### Setting the density of Zr3TiN2 (Pm) by adjusting the biaxial strain in the (010) plane

Problem: find the biaxial strain in the (010) plane for which the density of Zr3TiN2 (Pm) is 6.604 g/cm³, within 0.020 g/cm³. Method: calculations with PET-MAD-S 1.6, carried out in UPET 0.3.1. We are restricted to runs at -2.4, -1.2, 0, +1.2 and +2.4 %.

The search begins with a run at 0 %, which gives 6.395 g/cm³. The value so far is too low. Since stretching a crystal usually lowers its density, the next setting to try is -1.2 %, which gives 6.504 g/cm³.

A straight line through the last two runs reaches the target at about -2.3 %. The nearest available setting is -2.4 %, which gives 6.611 g/cm³. This meets the target of 6.604 g/cm³ within the tolerance, and the search ends.